At which strain along [001] under uniaxial stress does the mean nearest-neighbour distance of Zn2PbBi (Pm) come to 2.7844 Å, within 0.0020 Å? This was answered with PBEsol calculations in SIESTA 5.4.2. Runs were possible only at -1.6, -0.8, 0, +0.8 and +1.6 %.

The first run, at 0 %, gave 2.7920 Å. The value so far was too high. Since stretching a crystal usually moves its atoms apart, the next run used −1.6 %, which gave 2.7748 Å. The last two results, joined by a straight line, pointed to about −0.71 %. The nearest setting was −0.8 %, which gave 2.7833 Å. The tolerance was met at this point, and the search for 2.7844 Å was complete.